We look for the biaxial strain in the (010) plane at which Mg2Cd2SeS3 (Cmmm) has a strain normal to the plane of 1.4 %, within 0.1 %. The runs use PET-OMAD-S in UPET. The set of settings for which results can be obtained is limited to -2, -1, +1 and +2 %.

Starting at +1 % gives -0.6 %. The value so far is too low. Since a crystal that is stretched in a plane usually gets thinner across it, the next run uses -1 %. It gives 0.7 %. A straight line through the last two runs reaches the target at about -2.1 %. The nearest available setting is -2 %, which gives 1.4 %. This meets the target 1.4 % within the tolerance. The search ends, having taken three runs.